For BaO (rock salt), the share of Ba replaced by Sr is varied until the lattice parameter a is within 0.020 Å of 5.411 Å. All runs use PBE in Quantum ESPRESSO. No runs are provided outside the set 0, 25, 50, 75 and 100 %.

Run 1: 100 %, result 5.196 Å. The search started at an end of the setting range. That run gave a value below the target, so the remaining candidates all lie on one side of it. 50 % is next and gives 5.417 Å. This value meets the target within the tolerance, and the search is finished after two runs.